# Locating the target mean nearest-neighbour distance in a screen of crystals of space group Pa-3

Goal: find which of 10 crystals of space group Pa-3 has a mean nearest-neighbour distance of 1.67 Å, within 0.05 Å. Candidates are calculated one at a time with PET-OMat-S+D3(BJ) in UPET. Known mean atomic masses of the candidates:

```
candidate  mean atomic mass (u)
AlHO2                     15.00
InAs                      94.87
CO2                       14.67
MgTe2                     93.17
InHO2                     36.96
ZnO2                      32.46
MgF2                      20.77
SnS2                      60.94
AlAs                      50.95
TlHO2                     59.35
```

Earlier results show that for crystals of space group Pa-3 the mean atomic mass and the mean nearest-neighbour distance mostly rise together: a higher mean atomic mass, a larger mean nearest-neighbour distance. The choice follows this rule. We start with AlAs. Its mean nearest-neighbour distance comes out as 2.43 Å. Too high. We move to a lower mean atomic mass and take CO2 (14.67 u), which gives 1.17 Å. The last two results, joined by a straight line, point to a mean atomic mass near 29.07 u. Among those left, ZnO2 at 32.46 u is closest, and it gives 1.70 Å. This crystal is therefore the one looked for. Search complete after three runs.